**Choosing the biaxial strain in the (010) plane for SiO2 (C2/c) to reach a set band gap**

This search looks for the biaxial strain in the (010) plane that brings the band gap of SiO2 (C2/c) to 8.455 eV, with a tolerance of 0.004 eV, using mBJ calculations run in VASP. Structural relaxation had been done separately, with PBE, prior to the calculations reported here. Only the settings -1.6, -0.8, 0, +0.8 and +1.6 % were available for the runs.

At 0 %, the starting point, the result is 8.524 eV.

Because the value lies above the target and the direction is not yet known, we add a run at +1.6 %. It yields 8.453 eV. This is within the tolerance, so +1.6 % is the answer, with a value of 8.453 eV.